The aim here is to find the biaxial strain in the (001) plane at which the in-plane stress of VRuO4 (Cmmm) comes to -1.990 GPa, within 0.400 GPa. Each step is a PBEsol calculation run in VASP. Calculations are available only at -1, -0.5, +0.5 and +1 %, so the answer has to be one of these settings.

We begin at -1 % and obtain -4.330 GPa. +0.5 % is the next choice: the value is too low, and more stretching needs more tensile stress. It yields 2.308 GPa. A straight line through the last two runs reaches the target at about -0.47 %. The nearest available setting is -0.5 %, which gives -2.218 GPa. This lies within the tolerance, so -1.990 GPa counts as reached after three runs in total.